# Mean nearest-neighbour distance of SiGe5N8 (R-3m) versus share of Ge replaced by Hf: search for a target value

For SiGe5N8 (R-3m), the share of Ge replaced by Hf giving a mean nearest-neighbour distance of 2.0197 Å (within 0.0050 Å) is determined by SevenNet-l3i5 calculations in SevenNet. Calculations are available only at 0, 40, 60, 80 and 100 %.

A first run at 60 % gives 2.0043 Å. Too low, and the direction is not yet known. A probe at 40 % gives 1.9946 Å. A straight line through the last two runs reaches the target at about 92 %. The nearest available setting, 100 %, gives 2.0324 Å. By linear estimate from the last two runs, the target lies at about 80 %. The run at 80 %, the nearest setting available, gives 2.0176 Å. The result is within tolerance, which ends the search after four runs.